# Films that contain gallium selected by surface energy

Among 12 films that contain gallium, one with a surface energy of 1.719 J/m² within 0.060 J/m² is sought. Candidates are calculated one after another using PET-MAD-S 1.6+D3(BJ) in UPET 0.3.1. The mean nearest-neighbour distance of every candidate is known from earlier calculations and is given in the following table.

| candidate | crystal structure | film | mean nearest-neighbour distance (Å) |
|---|---|---|---|
| Al4GaAs5(100) | I-4 | 9.0 Å | 2.4756 |
| Sc5GaN6(100) | C2/m | 20.3 Å | 2.1830 |
| GaN(10-10) | wurtzite | 11.2 Å | 1.8877 |
| Ga4InAs5(100) | I-4 | 4.6 Å | 2.5339 |
| Al2GaAs2P(010) | Cm | 4.0 Å | 2.3359 |
| GaAl3N4(11-20) | P3m1 | 4.7 Å | 1.8243 |
| GaIn5P6(10-10) | P31m | 12.5 Å | 2.4587 |
| AlGa2InSb4(11-20) | P3m1 | 6.6 Å | 2.6534 |
| GaIn2As3(100) | Imm2 | 8.4 Å | 2.5021 |
| Ga2BiSb(110) | I-42d | 8.9 Å | 2.6668 |
| AlGaInSb3(100) | Imm2 | 11.1 Å | 2.6767 |
| Al2GaIn2Sb5(100) | Imm2 | 9.1 Å | 2.6786 |

Among films that contain gallium, a larger mean nearest-neighbour distance has in earlier results mostly gone together with a lower surface energy, and the selection follows this relation.

GaIn2As3(100) is taken first and gives 0.697 J/m².

A result below the target calls for a crystal with a smaller mean nearest-neighbour distance. The next candidate, GaN(10-10) (1.8877 Å), gives 2.091 J/m².

This is too high, so a crystal with a larger mean nearest-neighbour distance is taken next: Sc5GaN6(100), whose mean nearest-neighbour distance is 2.1830 Å. It gives 1.683 J/m².

This crystal is therefore the one sought, and the search ends.